We want the biaxial strain in the (010) plane at which BaZr2PbO6 (Pmm2) has an in-plane stress of 6.04 GPa, to within 0.80 GPa, and we find it with PET-OMat-S+D3(BJ) calculations in UPET. Only -3, -1.5, +1.5 and +3 % are available as settings for the runs.

The first run, at -1.5 %, gives -4.57 GPa. Physics gives a clear hint here, since more stretching needs more tensile stress. As the value so far is too low, the next step is +3 %, which yields 6.11 GPa. That is close enough, and the search ends.